Given 13 crystals of three elements, we look for one whose formation energy equals −0.691 eV/atom within 0.100 eV/atom, calculating candidates one by one with AM05 in SIESTA 5.4.2. For each candidate, the mean nearest-neighbour distance from earlier calculations is:

| candidate | mean nearest-neighbour distance (Å) |
|---|---|
| YGaN2 (P3m1) | 2.0512 |
| ZnCu2Ge (Heusler) | 2.5812 |
| TiCr3N2 (Imm2) | 1.9502 |
| Hg3PbS4 (P-43m) | 2.5865 |
| Na2NiO2 (I4/mmm) | 1.9540 |
| Li6SeC (R-3m) | 2.2257 |
| LaNbO4 (P2/c) | 2.0017 |
| VAlGe (Fdd2) | 2.5604 |
| HfTiO4 (P2/c) | 1.9472 |
| Si4Ge7Sn3 (R3m) | 2.4761 |
| ZrMo5N6 (C2/m) | 2.1242 |
| GaIn10Ge (C2) | 3.2073 |
| KHgAs (P6_3mc) | 2.8666 |

For crystals of three elements, earlier results indicate that the formation energy is mostly higher where the mean nearest-neighbour distance is larger. The choice of candidates follows this trend.

1. A first calculation, for YGaN2, yields a formation energy of −1.019 eV/atom.
2. This is too low, so a crystal with a larger mean nearest-neighbour distance is tried next: ZrMo5N6, whose mean nearest-neighbour distance is 2.1242 Å. It gives −0.723 eV/atom.

This is the required crystal. The search took two runs.